### Value of the biaxial strain in the (111) plane for a chosen in-plane stress in SiO2 (Fd-3m)

For SiO2 (Fd-3m), the biaxial strain in the (111) plane is sought at which the in-plane stress comes to 1.44 GPa within 0.30 GPa. The runs use PBEsol in VASP. Calculations are available only at the following settings: -1, -0.5, +0.5 and +1 %.

Starting at +1 %, the value comes out as 2.78 GPa. The value so far is too high. Since more stretching needs more tensile stress, the next run uses +0.5 %, which gives 1.40 GPa. The target of 1.44 GPa is thus met within the tolerance, and the search stops here. By interpolation, the setting for exactly 1.44 GPa is about +0.514 %.